Target: a density of 6.878 g/cm³ for Zr3VN4 (Pm-3m), within 0.008 g/cm³. The biaxial strain in the (001) plane is varied, and each run is calculated with PBE in VASP 6.6.1. The available settings are limited to -0.5, 0, +0.5 and +1 %.

The run at 0 % comes first and gives 6.828 g/cm³. As the value is too low and stretching a crystal usually lowers its density, the next run uses -0.5 %. The result is 6.883 g/cm³. This satisfies the target within tolerance, and the search ends. An interpolation between runs gives about -0.455 % for exactly 6.878 g/cm³.